# AlCd3Ni3As (Pmm2): pressure required for a target volume per atom

Aim: find the pressure at which AlCd3Ni3As (Pmm2) has a volume per atom of 14.98 Å³, within 0.04 Å³. Calculations with PBEsol in VASP. Available settings for the runs: 0, 2.5, 5 and 7.5 GPa. No other values can be run.

First run at 7.5 GPa: 14.44 Å³.

Value too low at this point. Because pressure lowers the volume per atom, the correction points toward 2.5 GPa. Run at 2.5 GPa: 14.98 Å³. That meets the target 14.98 Å³ within tolerance. Search stopped after two runs.